# Which biaxial strain in the (0001) plane gives MgZnSe2 (P3m1) the wanted volume per atom

Question: at which biaxial strain in the (0001) plane does the volume per atom of MgZnSe2 (P3m1) reach 23.863 Å³, within 0.030 Å³? Answered by calculations with PBEsol in VASP 6.6.1. Only the following settings are open for runs: -1.5, -1, -0.5 and 0 %.

The first calculation, at -0.5 %, yields 24.106 Å³. Current value: too high. Since stretching a crystal usually gives it more volume, the next setting is -1 %. Result: 23.956 Å³. A straight line through the last two runs reaches the target at about -1.31 %. Nearest available setting -1.5 %: 23.804 Å³. The target 23.863 Å³ falls between the results of the neighbouring settings -1.5 % and -1 %. Neither is within tolerance. Best available: -1.5 %, 23.804 Å³. By linear interpolation the target would be reached near -1.31 %.

For reference, the full sequence of runs is tabulated below.

| strain (%) | volume per atom (Å³) |
|---|---|
| -0.5 | 24.106 |
| -1 | 23.956 |
| -1.5 | 23.804 |